The biaxial strain in the (001) plane at which the volume per atom of Ag3As (Pmm2) reaches 18.012 Å³ within 0.020 Å³ is sought. It is determined by rev-vdW-DF2 calculations with CP2K. Only -2, -1, 0, +1 and +2 % are supported as settings for new runs.

A first run is made at 0 %, giving 18.122 Å³.

It is known that stretching a crystal usually gives it more volume. With the current value too high, −1 % was therefore chosen next, and 18.019 Å³ was obtained. This is within the tolerance, and the search ends.